**Refractive index of crystals that contain germanium: search for a target value**

Which of 9 crystals that contain germanium has a refractive index of 2.156, within 0.090? The refractive index is calculated with LDA in Quantum ESPRESSO, one candidate at a time.

Earlier calculations provide the minimum direct gap of all candidates. They are listed here.

| candidate | structure | minimum direct gap (eV) |
|---|---|---|
| Mg2SiGeO6 | R3 | 5.101 |
| TiPtGe | half-Heusler | 1.824 |
| HfPtGe | half-Heusler | 1.353 |
| HfGeO4 | Cmmm | 1.668 |
| SrLi2GeS4 | I-42m | 1.850 |
| GeO2 | Fd-3m | 3.050 |
| GeF2 | fluorite | 4.066 |
| HfSi4GeN8 | R3m | 1.458 |
| MgGeN2 | I-42d | 2.826 |

Earlier data on crystals that contain germanium show that the refractive index is mostly lower where the minimum direct gap is larger. This holds for crystals that contain germanium and directs the search.

The search starts with HfSi4GeN8, which gives 2.530. This is too high, so a crystal with a larger minimum direct gap is next: SrLi2GeS4, at 1.850 eV. It gives 2.314. The target lies below this value, so MgGeN2, at a larger minimum direct gap of 2.826 eV, is calculated next: 2.239. This crystal meets the target of 2.156, so the search stops here.